Matching a target maximum zone-centre phonon frequency without LO shift within a set of crystals of three elements

Among 12 crystals of three elements, one with a maximum zone-centre phonon frequency without LO shift within 20.00 cm⁻¹ of 538.25 cm⁻¹ is sought. Calculations are performed with PET-OMat-S in UPET 0.3.1 for a single candidate at a time.

The table below lists the volume per atom of the candidates, taken from earlier calculations.

<table>
<tr><th>candidate</th><th>structure</th><th>volume per atom (Å³)</th></tr>
<tr><td>Ta3Si3C5</td><td>Cm</td><td>10.82</td></tr>
<tr><td>TaCo2Ir</td><td>P4/mmm</td><td>13.13</td></tr>
<tr><td>CdHg2S3</td><td>Imm2</td><td>26.69</td></tr>
<tr><td>MnZnF6</td><td>Fm-3m</td><td>14.51</td></tr>
<tr><td>ZrSiC2</td><td>R3m</td><td>13.56</td></tr>
<tr><td>TiAl2Pt</td><td>Pmc2_1</td><td>15.58</td></tr>
<tr><td>Mo10Si3Ge3</td><td>Fmm2</td><td>14.86</td></tr>
<tr><td>InSnTe2</td><td>P4/mmm</td><td>32.11</td></tr>
<tr><td>Cu3Au3Sn2</td><td>Pm</td><td>17.36</td></tr>
<tr><td>Ti3TaSi4</td><td>Pmm2</td><td>15.23</td></tr>
<tr><td>AlGa7Ag4</td><td>Amm2</td><td>20.06</td></tr>
<tr><td>Sn3Pb5Se8</td><td>P2/m</td><td>29.21</td></tr>
</table>

Earlier results for crystals of three elements show that those with a larger volume per atom mostly have a lower maximum zone-centre phonon frequency without LO shift. This guides the choice of candidates.

Starting with ZrSiC2, one obtains a maximum zone-centre phonon frequency without LO shift of 749.10 cm⁻¹. The value is above the target. A larger volume per atom is therefore sought, and AlGa7Ag4 (20.06 Å³) is calculated next, giving 215.04 cm⁻¹. The last two results, joined by a straight line, point to a volume per atom of about 16.13 Å³. Calculation for the nearest remaining candidate, TiAl2Pt with 15.58 Å³, returns 353.00 cm⁻¹. As the result falls short of the target, the next candidate should have a smaller volume per atom. MnZnF6, at 14.51 Å³, is chosen and yields 600.14 cm⁻¹. As the result exceeds the target, the next candidate should have a larger volume per atom. Ti3TaSi4, at 15.23 Å³, is chosen and yields 403.39 cm⁻¹. The value is below the target. A smaller volume per atom is therefore sought, and Mo10Si3Ge3 (14.86 Å³) is calculated next, giving 411.77 cm⁻¹. The screening stops here without a result. Taken together, the computed values and the selection rule indicate a volume per atom between 14.51 Å³ and 14.86 Å³ for the wanted crystal, and none of the candidates still untried lies in that range. The value closest to the target of 538.25 cm⁻¹ was 600.14 cm⁻¹, obtained for MnZnF6.